The question is this. At what pressure does the mean nearest-neighbour distance of LaNi2Sn2 (I4/mmm) reach 2.6864 Å, within 0.0030 Å? We answer it with MACE-MPA-0 calculations in MACE. Only a fixed set of settings is allowed: 0, 2, 4 and 8 GPa.

A first calculation at 0 GPa gives 2.7208 Å. The result so far is too high. Physics gives a guide here: pressure usually brings the atoms closer together. Following it, we choose 2 GPa and obtain 2.7035 Å. A linear estimate from the last two points puts the target near 4.0 GPa. We run at 4 GPa, the closest setting on offer, and get 2.6877 Å. This meets the target of 2.6864 Å. We stop here.